The aim is to find which of 13 crystals of space group Pm has a Young's modulus of 38.46 GPa, within 2.00 GPa. The Young's modulus is calculated for one candidate at a time with rVV10 in the unnamed code.

Values of formation energy from earlier calculations are available for all candidates and are given below.

```
candidate	formation energy (eV/atom)
Au2C2SN2O	0.0503
TaNbMo2S8	-1.0600
Pb4TeSeS2	-0.5451
Ga4Te3Se	-0.3754
GePb3Se4	-0.3122
Ag2C2SN2O	-0.0430
AsP3Te6	0.1269
ZrTiSe2S4	-1.1102
ZrTiP2Cl2	-1.1523
ZrTiSe3S3	-1.0652
Ge3SnTeSe3	-0.2585
BiSb3Te6	-0.1458
ReMoSeS3	-0.5799
```

The choice was guided by a trend found in earlier results for crystals of space group Pm: where the formation energy is higher, the Young's modulus is mostly lower.

Au2C2SN2O is calculated first and gives 13.88 GPa.

This result is too low, so a crystal with a lower formation energy is taken next: ReMoSeS3, with -0.5799 eV/atom. It gives 71.07 GPa.

A linear estimate from the last two results places the target near a formation energy of -0.2206 eV/atom. The closest remaining candidate is Ge3SnTeSe3 (-0.2585 eV/atom), which gives 33.52 GPa.

From the last two results, a linear estimate gives a formation energy of roughly -0.3008 eV/atom. The nearest remaining candidate, GePb3Se4, has -0.3122 eV/atom and gives 34.62 GPa.

The result lies below the target, so Ga4Te3Se, whose formation energy is lower at -0.3754 eV/atom, is calculated next. It yields 37.94 GPa.

With a value of 37.94 GPa, Ga4Te3Se meets the target of 38.46 GPa. The search required five runs.